Target: a lattice parameter a of 5.74 Å ± 0.01 Å for Na2Pb2I3Cl3 (P-4m2). The setting varied is pressure, and each run is a PBE calculation in VASP. The available settings are limited to 0, 0.5, 1 and 2 GPa.

A first calculation at 0 GPa returns 5.82 Å. It is known that pressure usually shortens the lattice parameters. As the value at this point was too high, 1 GPa was chosen next and returned 5.67 Å. The last two runs, joined by a straight line, point to about 0.53 GPa. Taking the nearest available setting, 0.5 GPa, gives 5.74 Å. The result falls within the tolerance, which completes the search.